Screening crystals of space group P-3m1 for a target transverse speed of sound

Which of 10 crystals of space group P-3m1 has a transverse speed of sound of 3.348 km/s, within 0.200 km/s? The candidates are calculated one by one with PBE in Quantum ESPRESSO.

For each candidate, the mean nearest-neighbour distance has been obtained in earlier calculations. These values are as follows.

```
candidate  mean nearest-neighbour distance (Å)
Ge2PbS3                                  2.779
Li2SnN2                                  2.112
Sc2GaInO6                                2.081
Li2ZrN2                                  2.121
AlIn2N3                                  2.221
YIn2N3                                   2.387
CsTlI2                                   3.682
YAl2N3                                   2.154
CsTlBr2                                  3.489
Rb2TiF6                                  2.150
```

The choice is guided by earlier results for crystals of space group P-3m1, in which those with a larger mean nearest-neighbour distance mostly have a lower transverse speed of sound.

The first crystal calculated is CsTlI2, with the result 0.976 km/s.

As the value falls short of the target, the next candidate is chosen with a smaller mean nearest-neighbour distance. This is Ge2PbS3 (2.779 Å), which yields 2.699 km/s.

A straight line through the last two results puts the target at a mean nearest-neighbour distance of about 2.439 Å. YIn2N3 comes nearest among those left, at 2.387 Å. It gives 3.371 km/s.

The search is complete, since this crystal meets the target, 3.348 km/s.